### Which of the crystals that contain phosphorus has the required elastic constant C11

Using UPET at the PET-OMat-S level, we looked for a crystal among 15 crystals that contain phosphorus whose elastic constant C11 is 17.7 GPa, within 4.0 GPa, one calculation at a time. The table gives the mean nearest-neighbour distance of each candidate, taken from earlier calculations.

```json
[
  {"candidate": "Al3BiSbP", "structure": "P3m1", "mean nearest-neighbour distance (Å)": 2.552},
  {"candidate": "Al2PN", "structure": "P-3m1", "mean nearest-neighbour distance (Å)": 2.214},
  {"candidate": "Cu2PbPN", "structure": "P4/mmm", "mean nearest-neighbour distance (Å)": 2.253},
  {"candidate": "In4As3P", "structure": "I-42m", "mean nearest-neighbour distance (Å)": 2.627},
  {"candidate": "Mg4P2Se", "structure": "P4/mmm", "mean nearest-neighbour distance (Å)": 2.631},
  {"candidate": "Al2SbP", "structure": "P-4m2", "mean nearest-neighbour distance (Å)": 2.494},
  {"candidate": "Al3In3As5P", "structure": "P3m1", "mean nearest-neighbour distance (Å)": 2.507},
  {"candidate": "Ga4SbP3", "structure": "P6_3mc", "mean nearest-neighbour distance (Å)": 2.428},
  {"candidate": "Ba3NaP", "structure": "P6_3/mmc", "mean nearest-neighbour distance (Å)": 3.399},
  {"candidate": "LuTaP2Cl2", "structure": "R-3m", "mean nearest-neighbour distance (Å)": 2.587},
  {"candidate": "GaBiAsP", "structure": "P3m1", "mean nearest-neighbour distance (Å)": 2.556},
  {"candidate": "LiAlSn2P4", "structure": "I-4", "mean nearest-neighbour distance (Å)": 2.439},
  {"candidate": "Li2GaPTe", "structure": "P4/mmm", "mean nearest-neighbour distance (Å)": 2.567},
  {"candidate": "CdSnPN", "structure": "P3m1", "mean nearest-neighbour distance (Å)": 2.340},
  {"candidate": "Li2AgP", "structure": "P6_3/mmc", "mean nearest-neighbour distance (Å)": 2.513}
]
```

The choice is guided by earlier results for crystals that contain phosphorus: in these, a larger mean nearest-neighbour distance usually comes with a lower elastic constant C11.

First up is In4As3P: its elastic constant C11 comes out at 74.6 GPa. The value is too high, so the next candidate, Mg4P2Se, has a larger mean nearest-neighbour distance (2.631 Å). It yields 104.3 GPa. The result for Mg4P2Se moved away from the target, against the rule of thumb, so the mean nearest-neighbour distance is not all that counts. The search continues. To bring the value down, we pick a crystal with a larger mean nearest-neighbour distance: Ba3NaP, at 3.399 Å. This gives 17.8 GPa. That identifies the crystal sought, and no further candidates are needed.